The aim of this part of the work was to locate the pressure for which the density of SiO2 (I-42d) equals 2.74 g/cm³ within a tolerance of 0.03 g/cm³. The calculations were carried out with PET-OMat-S in UPET 0.3.1. Since runs are possible only at 0, 2, 4 and 8 GPa, the answer is restricted to these values.

The first calculation, at 4 GPa, gives 2.46 g/cm³. It is known that pressure raises the density. As the current result was too low, this pointed to 8 GPa as the next setting, and the run there gave 2.74 g/cm³. This is close enough to the target of 2.74 g/cm³ to fall within the tolerance, which ended the search.